For WMo6C7 (P-6m2), I searched for the pressure that gives a lattice parameter a of 2.894 Å within 0.001 Å, using PBEsol in VASP. Only 0, 2, 4 and 6 GPa can be run, and nothing in between.

A first run at 6 GPa yields 2.878 Å.

Current result: too low. Pressure usually shortens the lattice parameters, so the correction points one way, and 2 GPa is the next run. It gives 2.888 Å.

A straight line through the last two runs hits the target at about -0.4 GPa. The nearest available setting is 0 GPa, which gives 2.894 Å.

The target was 2.894 Å, and this result is within the tolerance, which ends the search.